# Tuning the volume per atom of CsCdBr3 (P6_3/mmc) by strain along [0001] under uniaxial stress

This section determines, by PET-OMAD-S calculations in UPET, the strain along [0001] under uniaxial stress for which the volume per atom of CsCdBr3 (P6_3/mmc) is 33.78 Å³, within 0.02 Å³. Calculations can be carried out only at the following settings: -0.5, 0, +0.5 and +1 %.

The search begins at 0 %, where the result is 33.67 Å³.

At this stage the result was too low. It is known that stretching a crystal usually gives it more volume. Accordingly, the search moved to +0.5 %, where the calculated value was 33.77 Å³. As this is within the tolerance of the target value, no further runs were made. The search required two runs.